### Searching titanium vacancies for a given defect formation energy

Which of these 12 titanium vacancies has a defect formation energy of 11.91 eV, within 0.20 eV? We find out by calculating one candidate after another with PET-OMAD-S in UPET 0.3.1.

Earlier calculations give the outward shift of the neighbours for each candidate, as follows.

```
candidate	crystal structure	defect	mean outward shift of neighbours (Å)
TiTaNb2C4	P4mm	Ti vacancy, cell of 31 atoms	0.0
Hf3TiN4	Pm-3m	Ti vacancy, cell of 31 atoms	0.1
TiAs	P6_3/mmc	Ti vacancy, cell of 31 atoms	-0.1
Ti7NiSi8	Cm	Ti vacancy (site 4 of 5), cell of 31 atoms	-0.1
ZrTi2Pb3O9	Cmm2	Ti vacancy, cell of 29 atoms	0.3
ZrTiH2	Pmmm	Ti vacancy, cell of 31 atoms	-0.1
Ti4Al2CN	P-3m1	Ti vacancy (next to 3 N), cell of 31 atoms	0.1
TiWSi4	F222	Ti vacancy, cell of 35 atoms	0.0
ZrHf3Ti2N6	C2/m	Ti vacancy, cell of 23 atoms	0.1
TiMo2Si6	C222	Ti vacancy, cell of 35 atoms	-0.1
TiTa2NbC4	P2/m	Ti vacancy, cell of 31 atoms	0.0
TiTaCN	R3m	Ti vacancy, cell of 27 atoms	0.1
```

The choice is guided by earlier results for titanium vacancies, in which a larger outward shift of the neighbours mostly meant a higher defect formation energy.

The first run, for the Ti vacancy in Hf3TiN4, gives 2.14 eV. Too low. So next a crystal with a larger outward shift of the neighbours: the Ti vacancy in ZrTi2Pb3O9, whose outward shift of the neighbours is 0.3 Å. It gives 11.79 eV. This crystal meets the condition, and the search ends here.